### Finding the biaxial strain in the (001) plane that gives Ti5NbC2N2 (C2) a chosen in-plane stress

We want the biaxial strain in the (001) plane at which Ti5NbC2N2 (C2) has an in-plane stress of -9.36 GPa. A deviation of up to 0.80 GPa is acceptable. The calculations use PET-OMat-S in UPET 0.3.1. Only the settings -2, -1, +1 and +2 % are open to us.

The search starts at +2 %, which gives 7.67 GPa.

So far the value is too high. We know that more stretching needs more tensile stress. The search therefore moves to +1 %. The result is 3.93 GPa.

The last two runs define a straight line. That line hits the target at roughly -2.6 %. The run at -2 %, the nearest setting, gives -8.98 GPa.

This meets the target within the tolerance. The search took three runs.